**Selecting among crystals of space group Cm by minimum optical phonon frequency**

Using PET-OMat-S+D3(BJ) in UPET, we calculate the minimum optical phonon frequency of 10 crystals of space group Cm one by one until a value of 40.5 cm⁻¹, within 4.0 cm⁻¹, is found. The volume per atom of each candidate is known from earlier calculations and is listed below.

```
candidate     volume per atom (Å³)
Ga5InP6                     21.038
B2PN                         9.504
Sc2Bi2Te3Se3                28.457
Sc4Te3S3                    24.317
In3Sb3Te8Se                 29.996
ZrTi2VO8                    12.723
ZrSiGeN4                    11.012
In4BSb3As2                  28.403
Sn3SeS5                     23.411
Si7SnC8                     10.916
```

Among crystals of space group Cm, a larger volume per atom mostly goes with a lower minimum optical phonon frequency, according to earlier results. The search uses this trend.

1. We start with Si7SnC8, which gives 121.6 cm⁻¹.
2. The value is too high. We therefore turn to Sn3SeS5, whose volume per atom is larger at 23.411 Å³, and obtain 50.2 cm⁻¹.
3. From the last two results, a linear estimate suggests a volume per atom of about 25.109 Å³. Among the remaining crystals, Sc4Te3S3 (24.317 Å³) is closest, and its value is 47.8 cm⁻¹.
4. Being above the target, the result calls for a larger volume per atom. The next candidate, In4BSb3As2 at 28.403 Å³, gives 32.7 cm⁻¹.

The search ended without a match. The results so far and the rule that guided the search place the wanted crystal at a volume per atom between 24.317 Å³ and 28.403 Å³, but none of the untried candidates falls in that range. The closest value came from Sc4Te3S3, at 47.8 cm⁻¹.